# Biaxial strain in the (001) plane as a control on the strain normal to the plane of GaMo4Se8 (F-43m)

For GaMo4Se8 (F-43m), the goal is a strain normal to the plane of 0.647 % within 0.100 %, and the biaxial strain in the (001) plane that gives it is sought through PET-OMat-S calculations in UPET. Only the settings -1.6, -0.8, +0.8 and +1.6 % were available for the runs.

At +0.8 %, the first run yields −0.600 %.

With the value too low, the choice of the next setting follows from the fact that a crystal that is stretched in a plane usually gets thinner across it. It is −0.8 %, with a result of 0.594 %.

That result lies close enough to 0.647 %, so no further run is needed.